At which pressure does InN (zinc blende) reach a density of 7.0 g/cm³, within 0.1 g/cm³? We answer this with vdW-DF-C09 calculations in SIESTA 5.4.2. Any run has to use one of 0, 5, 10 and 15 GPa.

At 15 GPa, the first result is 7.4 g/cm³.
So far the result is too high. Given that pressure raises the density, 10 GPa is the natural next step, and it gives 7.2 g/cm³.
Next, a linear estimate: about 5.0 GPa. The nearest available setting is 5 GPa, and it gives 7.0 g/cm³.
Since this falls within the tolerance, no further run is needed.